The aim is a density of 7.931 g/cm³ for Co3Si (P6_3/mmc), within 0.008 g/cm³, and the strain along [1-100] under uniaxial stress needed for it is determined by calculation (MACE-MPA-0, MACE). Runs are possible at -3, -1.5, 0, +1.5 and +3 % and at no other settings.

A first run was made at 0 %, giving 7.970 g/cm³.

With the value so far being too high, the search is moved towards +3 %, because stretching a crystal usually lowers its density. This run gives 7.878 g/cm³.

Drawing a straight line through the last two results gives about +1.3 % for the target. At +1.5 %, the nearest setting available, 7.926 g/cm³ was found.

As the target is reached within the tolerance, the search is stopped. Three runs were made in all.